We determine the pressure at which BN (P6_3/mmc) has a density of 2.67 g/cm³. The tolerance is 0.04 g/cm³. Calculations use PBE+D3(BJ) as implemented in the unnamed code. Calculations are available only at 0, 0.9, 2.1, 4.5, 9, 15, 22.5 and 30 GPa.

We begin with 0 GPa, which gives 2.29 g/cm³. The current result is too low. It is known that pressure raises the density. This points to 0.9 GPa, which yields 2.36 g/cm³. The last two runs define a straight line. This line meets the target at about 4.89 GPa. We use 4.5 GPa, the nearest available setting, and obtain 2.53 g/cm³. A linear estimate places the target near 7.46 GPa. The closest available setting is 9 GPa. The run gives 2.68 g/cm³. This agrees with the target within the tolerance, and the search ends.